# Finding the biaxial strain in the (001) plane that gives YInSiGeO7 (P1) a target density

At which biaxial strain in the (001) plane does the density of YInSiGeO7 (P1) reach 4.85 g/cm³, within 0.01 g/cm³? We answer this with a series of PET-OMat-S+D3(BJ) calculations in UPET 0.3.1. Because the runs could be performed only at -1, 0, +1 and +2 %, the search for the wanted value is restricted to these settings.

The first run, at 0 %, gives 4.80 g/cm³.
The value so far was too low. Because stretching a crystal usually lowers its density, the next run used -1 %, which gave 4.85 g/cm³.
The result falls within the tolerance, which ends the search after two runs.